The aim was to find the biaxial strain in the (0001) plane at which CdTe (P3_121) attained a volume per atom of 32.723 Å³ within 0.050 Å³. Calculations were performed with Stillinger-Weber in LAMMPS 22 Jul 2025. Only the settings -1.5, -0.75, 0, +0.75 and +1.5 % were available for the calculations.

A first calculation was performed at 0 % and yielded 32.499 Å³.

The next step followed from the fact that stretching a crystal usually gives it more volume. Given that the value so far was too low, +1.5 % was evaluated and produced 32.973 Å³.

Drawing a straight line through the last two points gave an estimate of about +0.71 %. The nearest available setting was +0.75 %, which gave 32.742 Å³.

This met the target of 32.723 Å³ within the tolerance, completing the search after three runs.